### Which biaxial strain in the (001) plane gives SiPbO3 (cubic perovskite) the right band gap

The question here is at which biaxial strain in the (001) plane the band gap of SiPbO3 (cubic perovskite) reaches 1.682 eV, within 0.006 eV. We'll answer it with rMS-RPBEl calculations in VASP. We can only run it at -4.5, -3, -1.5 and 0 %, so those are the settings to pick from.

At 0 %, the result is 1.706 eV.

Too high on the first try, and that was at the end of the range, so there is nothing further in that direction. We go to -1.5 %, which comes out at 1.679 eV.

So we're within the tolerance, and that ends the search.

Between the runs, exactly 1.682 eV would fall at approximately -1.33 %, by interpolation.